## Finding the share of In replaced by Al that gives In4BP5 (Cm) a target shear modulus

Using SevenNet 0.13.0 at the SevenNet-0 level, we search for the share of In replaced by Al that brings the shear modulus of In4BP5 (Cm) to 26.23 GPa within 0.60 GPa. We considered exclusively the values 25, 50, 75 and 100 %.

We start at 100 % and obtain 37.11 GPa. Starting from the outermost setting produced a result that was too high. This leaves one side of the range, and 50 % is tried next, giving 29.62 GPa.

A straight line through the last two runs reaches the target near 27 %. The nearest available setting, 25 %, gives 26.01 GPa. This value is within the tolerance, and the search stops here after three runs.